The goal is a maximum zone-centre phonon frequency without LO shift of 120.71 cm⁻¹, within 10.00 cm⁻¹, among 9 crystals of space group P4/mmm. We calculate candidates one by one with PET-OMAD-S in UPET.

Earlier calculations give the volume per atom for every candidate, as the following table shows.

```
candidate   volume per atom (Å³)
TaNbRu2                   15.557
Be2PtRu                   10.799
ZrSiN2                    11.054
Ti2TaAl5                  15.719
TiAl6W                    15.117
LaY4Mg5                   27.213
Cs2BrCl                   35.774
CdSnTeSe                  26.581
Cs2ScTlCl6                32.219
```

The choice of candidates follows earlier results for crystals of space group P4/mmm, in which those with a larger volume per atom mostly show a lower maximum zone-centre phonon frequency without LO shift. For TaNbRu2, the first candidate, we get 214.85 cm⁻¹. We need a lower result, so we take CdSnTeSe, with a larger volume per atom of 26.581 Å³. The calculation gives 145.89 cm⁻¹. From the last two points, a straight line gave about 30.606 Å³ for the volume per atom at the target. Cs2ScTlCl6, with 32.219 Å³, was nearest among those left and gave 371.00 cm⁻¹. The result for Cs2ScTlCl6 runs against the rule of thumb, so other factors besides the volume per atom play a part. Since the value is too high, we try Cs2BrCl, which has a larger volume per atom (35.774 Å³). It gives 118.99 cm⁻¹. This is the crystal we look for, and no further candidates are needed.